**Adjusting biaxial strain in the (001) plane to reach a target density for PdPt2Te3 (Cmc2_1)**

Using Quantum ESPRESSO with PBE, we determined which biaxial strain in the (001) plane brings the density of PdPt2Te3 (Cmc2_1) to 11.05 g/cm³, allowing a deviation of 0.02 g/cm³. Runs are available at -2, -1, 0, +1 and +2 % and at no other settings.

The initial setting of 0 % results in 10.86 g/cm³.

Given that stretching a crystal usually lowers its density, and that the value found so far is too low, the search continues at -2 %. The result there is 11.05 g/cm³.

As this falls within the tolerance, the search stops, having taken two runs in total.